To find which of 10 crystals of space group Cm that contain sulfur has a minimum direct gap of 1.159 eV within 0.030 eV, calculations with LDA in FLEUR MaX-R8.1 were carried out candidate by candidate. The crystal structures had previously been relaxed with PBE+D3(BJ). The following table gives the known mean atomic mass of every candidate.

| candidate | mean atomic mass (u) |
|---|---|
| WMoS4 | 68.0 |
| PtSn2SeS5 | 74.6 |
| WMo2S6 | 63.1 |
| W3SeS5 | 87.9 |
| ZrHfSe2S2 | 82.0 |
| Sn3Se2S4 | 71.4 |
| AlInS3 | 47.6 |
| Sn2SeS3 | 68.8 |
| Mo4Se7S | 80.7 |
| Sn3Se4S2 | 81.8 |

Among crystals of space group Cm that contain sulfur, a higher mean atomic mass has been found in earlier results to go mostly with a smaller minimum direct gap, and the choice of candidates was guided accordingly. A value of 0.334 eV was obtained for the first candidate, ZrHfSe2S2. As the value fell short of the target, WMo2S6, whose mean atomic mass is lower at 63.1 u, was calculated next and gave 1.177 eV. This crystal was therefore identified as the one sought, after two runs.